Finding the biaxial strain in the (100) plane that gives Ta2O5 (Cmmm) a chosen minimum direct gap

The aim here is a minimum direct gap of 3.336 eV for Ta2O5 (Cmmm), to within 0.004 eV, by adjusting the biaxial strain in the (100) plane. Each trial is a calculation with r2SCAN in GPAW. Only the following settings can be computed: -0.5, 0, +0.5 and +1 %.

We begin at 0 %, which gives 3.311 eV. Since the result lies below the target and one run says nothing about the trend, a second run follows at −0.5 %. The result is 3.338 eV. This is close enough to the target of 3.336 eV, so the search stops after two runs.